This page records a search among 12 elemental crystals for a shear modulus of 67.8 GPa (tolerance 9.0 GPa). Each candidate was calculated individually with WC as implemented in GPAW 26.7.0. Earlier calculations provide the mean nearest-neighbour distance for every candidate, as given in the following table.

```
candidate  structure  mean nearest-neighbour distance (Å)
Mo               bcc                                2.714
Nb               bcc                                2.834
C            diamond                                1.540
Si          P6_3/mmc                                2.350
Ba               bcc                                4.227
Pt               fcc                                2.780
Co               fcc                                2.461
Ni               fcc                                2.455
Sc               fcc                                3.218
W                bcc                                2.737
Ir               fcc                                2.714
Ru               fcc                                2.669
```

The selection is guided by earlier results for elemental crystals: in these, a larger mean nearest-neighbour distance mostly goes with a lower shear modulus. A first calculation on Co yields 113.5 GPa. The next candidate is Ru, selected for its larger mean nearest-neighbour distance of 2.669 Å, since the previous value was too high. Its result is 199.8 GPa. The result for Ru does not follow the expected trend and moves away from the target. The mean nearest-neighbour distance is therefore only a partial guide, and further candidates are considered. To lower the result, a candidate with a larger mean nearest-neighbour distance is needed. Nb, at 2.834 Å, gives 27.6 GPa. Linear estimate from the last two points: target at a mean nearest-neighbour distance of about 2.795 Å. Closest remaining candidate: Pt, at 2.780 Å. Result: 68.0 GPa. This is the crystal that was looked for, and the search concludes after four runs.